# Selecting one of the crystals that contain thallium by its minimum direct gap

The task is to find, among 13 crystals that contain thallium, one with a minimum direct gap of 2.49 eV ± 0.08 eV. Candidates are calculated one after another with PBE in FLEUR. All calculations start from structures that were relaxed earlier with r2SCAN.

As a guide, the mean atomic mass of each candidate, already known, is listed in the following table.

<table>
<tr><th>candidate</th><th>mean atomic mass (u)</th></tr>
<tr><td>TlBr (Cmcm)</td><td>142.14</td></tr>
<tr><td>TlI (Cmcm)</td><td>165.64</td></tr>
<tr><td>TlSe (I4/mcm)</td><td>141.68</td></tr>
<tr><td>TlBiTe2 (R-3m)</td><td>167.14</td></tr>
<tr><td>InTlTe2 (I4/mcm)</td><td>143.60</td></tr>
<tr><td>CsTlBr3 (Fm-3m)</td><td>115.40</td></tr>
<tr><td>TlBiSe2 (R-3m)</td><td>142.83</td></tr>
<tr><td>CsTlF3 (Fm-3m)</td><td>78.86</td></tr>
<tr><td>Tl3AsSe3 (R3m)</td><td>132.14</td></tr>
<tr><td>ScTlSe2 (R-3m)</td><td>101.82</td></tr>
<tr><td>TlS (I4/mcm)</td><td>118.22</td></tr>
<tr><td>YTlS2 (R-3m)</td><td>89.35</td></tr>
<tr><td>TlBiS2 (R-3m)</td><td>119.37</td></tr>
</table>

Earlier results for crystals that contain thallium show that those with a higher mean atomic mass mostly have a smaller minimum direct gap. This guides the choice of the next candidate. Starting with Tl3AsSe3, the calculated minimum direct gap is 0.76 eV. Since the value is too low, the next crystal should have a lower mean atomic mass. The choice is CsTlF3, at 78.86 u, and it yields 2.68 eV. Joining the last two results by a straight line gives a mean atomic mass of roughly 84.13 u for the target. The nearest candidate left is YTlS2 (89.35 u), and it gives 2.52 eV. That is within the tolerance, so this is the crystal the search was meant to find.